**Setting the biaxial strain in the (0001) plane to match a wanted effective electron mass for HfS2 (CdI2 type)**

Goal of this workflow: an effective electron mass of 0.438 mₑ (within 0.020 mₑ) for HfS2 (CdI2 type), reached by adjusting the biaxial strain in the (0001) plane. Each run is an LDA calculation in Quantum ESPRESSO 7.5. You can choose from -3, -1.5, 0, +1.5 and +3 %. Other settings cannot be run.

Our first setting is 0 %, which gives 0.507 mₑ. Too high so far. A second run at −3 % will show which direction to take, and it gives 0.365 mₑ.

A linear estimate from the last two runs suggests −1.5 %. The nearest setting on offer is −1.5 %, and it gives 0.432 mₑ. This is within the tolerance of the target, so the search stops here.

The table below lists every run described above, in the order they were carried out.

```
strain (%),electron mass (mₑ)
0,0.507
-3,0.365
-1.5,0.432
```